The question is at which pressure the density of TiC (rock salt) reaches 4.939 g/cm³, within 0.008 g/cm³. I answered it with r2SCAN calculations in VASP 6.6.1. The choice is limited to 0, 3, 6 and 9 GPa, so any answer has to be one of those.

At 0 GPa the result is 4.889 g/cm³.

The value so far is too low. Since pressure raises the density, the next setting to try is 6 GPa, and that gives 4.998 g/cm³.

Drawing a straight line through the last two points puts the target near 2.8 GPa. The closest setting I can use is 3 GPa, and it gives 4.944 g/cm³.

That is within the tolerance, so the search stops here.